This section seeks the biaxial strain in the (001) plane at which Zn2CdS3 (I-4m2) attains a mean nearest-neighbour distance of 2.372 Å, to within 0.001 Å, using PBEsol as implemented in GPAW. Calculations are available only at 0, +0.75, +1.5 and +2.25 %, so the answer can be given only in terms of these settings.

Starting at +0.75 %, the first run returns 2.363 Å. It is established that stretching a crystal usually moves its atoms apart. As the value found up to this point is too low, the search continued at +1.5 %, where the calculation gave 2.368 Å. The last two runs, joined by a straight line, suggest that the target lies at about +2.10 %. The next run therefore uses +2.25 %, the nearest setting available, and gives 2.372 Å. No further calculation is required, as this result already lies within the tolerance.